Screening crystals of space group P3m1 for a target formation energy

This study searches among 9 crystals of space group P3m1 for one with a formation energy of -0.5040 eV/atom, to within 0.0200 eV/atom, calculating candidates one by one with PBEsol+D3(BJ) in SIESTA 5.4.2.

The volume per atom of each candidate is already known from earlier calculations and is listed in the table below.

| candidate | volume per atom (Å³) |
|---|---|
| Mg3Zn3Te5S | 28.4 |
| GaInN2 | 13.4 |
| Mg2ZnCdO4 | 12.8 |
| ZnCdAsI | 27.7 |
| BiSbS2 | 24.4 |
| Cd2HgS3 | 24.5 |
| MgCdTe2 | 33.0 |
| Zn3Pb3Te5S | 33.7 |
| Hg3TeS2 | 27.6 |

The search is guided by a trend seen in earlier results for crystals of space group P3m1, where a larger volume per atom mostly comes with a higher formation energy.

We begin with ZnCdAsI, for which the calculation gives -0.2318 eV/atom. To bring the value down toward the target, we move to a smaller volume per atom with BiSbS2, whose volume per atom is 24.4 Å³. Its result is -0.4969 eV/atom. This is the crystal the search was looking for, so no further candidates need to be checked.